For Pt2Si (I4/mmm), the lattice parameter c should come to 6.03 Å, within 0.02 Å. Calculations with PBE in CP2K 2026.2 determine the share of Si replaced by Ge needed. Calculations are available only at the following settings: 0, 25, 50, 75 and 100 %.

At 25 %, the result is 6.12 Å. This is too high, and one run does not show which way to go. A second run at 50 % gives 6.19 Å.

Reversing direction, the run at 0 % gives 6.02 Å. This lies within the tolerance of the target, so the search ends after three runs.

The table below lists every run described above, in the order in which it was made.

```
share replaced (%)	c (Å)
25	6.12
50	6.19
0	6.02
```